Which pressure gives CuScO2 (P-6m2) the lattice parameter a I want

At which pressure does the lattice parameter a of CuScO2 (P-6m2) reach 3.5699 Å, within 0.0030 Å? I answered this with PBEsol calculations in Quantum ESPRESSO. The only settings available for runs are 0, 2.5, 5 and 7.5 GPa.

First run: 2.5 GPa, result 3.5925 Å.

The result so far is too high. Since pressure usually shortens the lattice parameters, I moved to 5 GPa, which gives 3.5696 Å.

This run meets the target. The answer is 5 GPa, giving 3.5696 Å.